The search covers 9 crystals of space group P2_1/m that contain platinum and looks for a formation energy of -0.77 eV/atom, allowing 0.02 eV/atom. Candidates are calculated singly with PBE, using VASP. As a starting point, the workflow draws on earlier calculations of the mean nearest-neighbour distance, listed here for every candidate.

| candidate | mean nearest-neighbour distance (Å) |
|---|---|
| Ti3PtSi4 | 2.488 |
| NiPtSiGe | 2.387 |
| Ni3PtGe4 | 2.392 |
| CoPtSi2 | 2.329 |
| AuPtSi2 | 2.405 |
| PtIrSi2 | 2.423 |
| CoPtB2 | 2.026 |
| Zr2NiPt | 2.721 |
| PdPtSi2 | 2.445 |

Among crystals of space group P2_1/m that contain platinum, earlier results show that those with a larger mean nearest-neighbour distance mostly have a lower formation energy. This guides the choice of the next candidate.

Starting the search, PtIrSi2 is calculated first and gives -0.74 eV/atom. With the last result too high, PdPtSi2 is chosen next for its larger mean nearest-neighbour distance of 2.445 Å. Its calculation gives -0.62 eV/atom. Here the rule of thumb fails: PdPtSi2 moves the result away from the target, showing that the mean nearest-neighbour distance alone does not determine it. The workflow continues with another candidate. Since the result lies above the target, a crystal with a larger mean nearest-neighbour distance is taken next: Ti3PtSi4, at 2.488 Å, which gives -0.62 eV/atom. Since the result lies above the target, a crystal with a larger mean nearest-neighbour distance is taken next: Zr2NiPt, at 2.721 Å, which gives -0.77 eV/atom. With this value the crystal meets the requirement, and no further candidates need to be calculated.